Finding the strain along [110] under uniaxial stress that gives FeNi3 (Cu3Au type) a chosen maximum zone-centre phonon frequency without LO shift

For FeNi3 (Cu3Au type), we search for the strain along [110] under uniaxial stress that brings the maximum zone-centre phonon frequency without LO shift to 298.51 cm⁻¹, allowing a deviation of 1.00 cm⁻¹. All runs use r2SCAN in the unnamed code. Only the following settings are available for runs: -3, -2, -1 and 0 %.

The first run, at 0 %, gives 291.95 cm⁻¹. An initial calculation at the limit of the range gave a value below the target. Only settings in one direction are therefore left, and -2 % follows with 306.41 cm⁻¹. From a straight line through the last two points we estimate -0.9 %. The closest setting available is -1 %, giving 298.47 cm⁻¹. This result is close enough to the target of 298.51 cm⁻¹, and we stop here after three runs.